I wanted to find, among 13 crystals that contain carbon, one with a formation energy of -0.4808 eV/atom give or take 0.0800 eV/atom. Each candidate was calculated in turn with PBE in SIESTA 5.4.2.

Here is the volume per atom for each candidate, taken from earlier calculations:

| candidate | volume per atom (Å³) |
|---|---|
| Ti2WCN2 (Imm2) | 10.1 |
| WSnC2 (P3m1) | 14.8 |
| Ti4VC5 (R-3m) | 10.0 |
| NbSiC2 (R3m) | 12.6 |
| TiTaSiC (R3m) | 13.7 |
| NaLiMgC2O6 (R3) | 10.6 |
| LaRe2SiC (Cmcm) | 16.7 |
| Si2SnCO8 (Cmmm) | 9.4 |
| Nb4CN3 (Pm-3m) | 11.0 |
| CsLa2AsC (P4mm) | 38.6 |
| Mg3GaC (Pm-3m) | 17.5 |
| InCd2C (Cmcm) | 21.4 |
| Ti2VC3 (Immm) | 9.8 |

I chose the next candidate using a trend from earlier results: for crystals that contain carbon, a larger volume per atom mostly means a higher formation energy.

First I calculated Ti2WCN2 and got -1.1569 eV/atom. To bring the value up, LaRe2SiC is chosen for its larger volume per atom (16.7 Å³). Result: -0.4375 eV/atom. That matches -0.4808 eV/atom, so this is the crystal I was after, found in two runs.